We look for a crystal among 9 crystals of four elements whose minimum direct gap is 1.42 eV, within 0.10 eV. The minimum direct gap is calculated with r2SCAN, using GPAW 26.7.0, for one candidate after the other.

Earlier calculations give the mean nearest-neighbour distance for every candidate, as shown in the following table.

```
candidate   structure  mean nearest-neighbour distance (Å)
K6SbPTe8         Amm2                                2.926
Zn2PHSe5          P-1                                2.094
NaLaHf2O6      P4/mmm                                2.203
Ba2TiSnO6       Fm-3m                                2.176
RbPbI2Br         Pmmm                                3.300
MgSnPbS3         P3m1                                2.793
Al2GaSbAs2      I-4m2                                2.509
CdHgTeSe         Pmm2                                2.722
ScCdSbS           R3m                                2.592
```

We can narrow the search with a trend seen in earlier results for crystals of four elements: those with a larger mean nearest-neighbour distance mostly have a smaller minimum direct gap. The search starts with NaLaHf2O6, which gives 4.31 eV. The value lies above the target. We therefore choose a crystal with a larger mean nearest-neighbour distance, namely K6SbPTe8 (2.926 Å), which gives 0.58 eV. The linear estimate from the last two results is a mean nearest-neighbour distance of about 2.763 Å. The closest remaining candidate is MgSnPbS3, with 2.793 Å, and it yields 0.79 eV. Drawing a straight line through the previous two points, the target should be near a mean nearest-neighbour distance of 2.394 Å. The nearest remaining candidate is Al2GaSbAs2, at 2.509 Å, which gives 1.42 eV. This crystal is the one we were looking for, so the search ends after four runs.